Target band gap in crystals that contain selenium

Using LDA in CP2K 2026.2, the band gap is calculated for candidates from 10 crystals that contain selenium in turn until one lies within 0.1 eV of 1.1 eV. The calculations use geometries relaxed earlier with r2SCAN+D3(BJ). The mean atomic mass is already known for every candidate and is listed below.

| candidate | mean atomic mass (u) |
|---|---|
| Ga5In3Se6S2 (P3m1) | 76.9 |
| Ga2InTeSe2 (Cm) | 90.0 |
| Zr4Te5Se3 (Pm) | 103.3 |
| AgBiP2Se6 (R-3) | 85.3 |
| Ga2TeSe (P6_3mc) | 86.5 |
| BiSbTe2Se (Pm) | 133.0 |
| Sb4Se3S3 (P2_1/m) | 82.0 |
| Sb4Te4SeS (Cm) | 110.8 |
| ScSiSe3 (R-3) | 62.0 |
| ZrSeS (C2/m) | 67.4 |

The candidates are crystals that contain selenium. For such crystals that contain selenium, earlier results link a higher mean atomic mass with a smaller band gap in most cases. The choice relies on this link.

Zr4Te5Se3 is calculated first and gives 0.0 eV. The value falls short of the target, so the search moves to a lower mean atomic mass. ZrSeS, at 67.4 u, gives 0.4 eV. Since the value is below the target, a crystal with a lower mean atomic mass is chosen next. This is ScSiSe3 (62.0 u), which gives 1.1 eV. The result matches the target of 1.1 eV within the tolerance, so this crystal is the one sought.